Of 13 crystals that contain tin, one with a band gap of 4.05 eV, within 0.20 eV, is sought. Each candidate is calculated in turn with mBJ in VASP. Structural relaxation was done separately, with r2SCAN.

Candidates and their known mean atomic mass:

| candidate | structure | mean atomic mass (u) |
|---|---|---|
| Si2SnO6 | C222 | 30.1 |
| Mg2GeSnAs2P2 | C2 | 56.5 |
| SnPbTeSe | P4/mmm | 133.1 |
| SnPb3S4 | Pmm2 | 108.6 |
| HfSnSe2S2 | C2 | 86.5 |
| NaLaSn2O6 | P4/mmm | 49.5 |
| Zr2HfSnO8 | C222 | 50.6 |
| Si7SnC8 | F-43m | 25.7 |
| Tl2SnCl6 | Fm-3m | 82.2 |
| K2SnPbF6 | P4/mmm | 51.8 |
| Ca2ZrSnO6 | I4/m | 38.6 |
| ZrSnPb2O6 | P4mm | 72.0 |
| TiSn3S8 | R-3m | 55.0 |

Among crystals that contain tin, a higher mean atomic mass has mostly gone with a smaller band gap in earlier results. The choice of candidate follows this trend.

Starting with Ca2ZrSnO6, the band gap comes out as 5.25 eV.

Too high. Next candidate, higher in mean atomic mass: TiSn3S8 (55.0 u), with 1.32 eV.

The last two results, joined by a straight line, place the target near a mean atomic mass of 43.6 u. NaLaSn2O6, with 49.5 u, comes nearest and gives 3.11 eV.

No crystal found. The mean atomic mass sought lies between 38.6 u and 49.5 u, as follows from the results so far and the rule guiding the search. None of the remaining untried candidates has a mean atomic mass there. Closest value: 3.11 eV, for NaLaSn2O6.